At which thickness of a film with (100) faces does the ionisation energy of TiO2 (P4_2/mnm) reach 8.457 eV, within 0.020 eV? We answer this with calculations using rSCAN in GPAW. These calculations start from structures relaxed with PBEsol. The calculations can be done only at 4.6, 6.9, 9.2 and 11.5 Å.

We start at 6.9 Å. The result is 8.257 eV.

The result is below the target. We do not yet know the direction. A second run at 4.6 Å gives 8.458 eV. The result agrees with 8.457 eV within the tolerance. The search ends after two runs.